Finding the biaxial strain in the (0001) plane that gives GaIn3S6 (R3) a chosen density

For GaIn3S6 (R3), which biaxial strain in the (0001) plane gives a density of 4.924 g/cm³? Within 0.020 g/cm³ is close enough. Calculations with r2SCAN in VASP will tell. Runs are only possible at -3, -1.5, 0, +1.5 and +3 %.

A first calculation at 0 % gives 4.745 g/cm³. The current value is too low. It is known that stretching a crystal usually lowers its density. This points towards -1.5 %, which gives 4.827 g/cm³. Fit a straight line to the last two points. It meets the target at about -3.3 %. So the next run is at -3 %, the nearest setting, and gives 4.915 g/cm³. This meets the target of 4.924 g/cm³. We stop here.

The table below lists every run described above, in the order in which they were made.

| strain (%) | density (g/cm³) |
|---|---|
| 0 | 4.745 |
| -1.5 | 4.827 |
| -3 | 4.915 |